I want the pressure at which HfTaNb2N4 (P2/m) has a mean nearest-neighbour distance of 2.1910 Å, to within 0.0010 Å. To find it, I run r2SCAN calculations in VASP 6.6.1. I can only carry out calculations at 0, 2.5, 5, 7.5 and 10 GPa and at no other setting.

My first calculation is at 0 GPa, and the result is 2.1994 Å.

5 GPa is the next setting I try, because the value is too high and pressure usually brings the atoms closer together. It yields 2.1892 Å.

I choose 2.5 GPa, which lies between 0 GPa and 5 GPa, because the target lies between their results. This gives 2.1941 Å.

No setting meets the tolerance. 2.5 GPa and 5 GPa are neighbours and bracket the target of 2.1910 Å, yet both miss it. I take 5 GPa as the closest, with 2.1892 Å, and note that linear interpolation puts the target at about 4.1 GPa.